**Setting the mean nearest-neighbour distance of Ca4P2O (I4/mmm) through the biaxial strain in the (110) plane**

We want to know at which biaxial strain in the (110) plane the mean nearest-neighbour distance of Ca4P2O (I4/mmm) comes to 2.532 Å, give or take 0.002 Å. The calculations were done with PET-OMAD-S in UPET. I should say that runs are possible at 0, +0.75, +1.5 and +2.25 % and at nothing in between.

The first run, at 0 %, gave 2.504 Å. The value so far is too low. Since stretching a crystal usually moves its atoms apart, the next setting belongs on the side that corrects this, so I tried +0.75 %, which gives 2.518 Å.

The linear estimate from the two latest runs is about +1.50 %. At +1.5 %, the nearest setting available, the result was 2.531 Å. This result is close enough to 2.532 Å, so no further runs are needed. The search took three runs in total.